Selecting from crystals that contain chlorine by effective electron mass

Which of 8 crystals that contain chlorine has an effective electron mass of 0.286 mₑ, within 0.010 mₑ? We calculate the effective electron mass with LDA in CP2K, one candidate at a time. The geometries are those relaxed beforehand with PBEsol. The band gap of each candidate is known from earlier calculations and appears below.

```
candidate            band gap (eV)
Cs4IClF2 (P4/mnc)             3.60
Cs2Sn2Br3Cl3 (P4mm)           0.74
Mg2Ge2N3Cl3 (R3)              1.72
CdHClO (P6_3mc)               2.25
CsMg2TlCl6 (P-6m2)            4.23
NaAgCl2 (P4/mmm)              0.92
Cs2Tl2I3Cl3 (R3m)             0.50
CaH12Cl2O6 (P321)             5.38
```

For crystals that contain chlorine, earlier results link a larger band gap to a larger effective electron mass in most cases. The search uses this to pick candidates.

The first calculation treats CaH12Cl2O6 and yields 0.436 mₑ. That is too high, so the next candidate has a smaller band gap: Cs4IClF2, at 3.60 eV. It gives 0.575 mₑ. For Cs4IClF2, the value moves the wrong way. The band gap alone does not settle the outcome. Since the value is too high, we choose Cs2Tl2I3Cl3, whose band gap is smaller at 0.50 eV. Its result is 0.229 mₑ. From a straight line through the last two points, the target falls at a band gap of about 1.01 eV. We take NaAgCl2 (0.92 eV), the nearest one left, and get 0.282 mₑ. This crystal is the one the search looks for, and the search ends after four runs.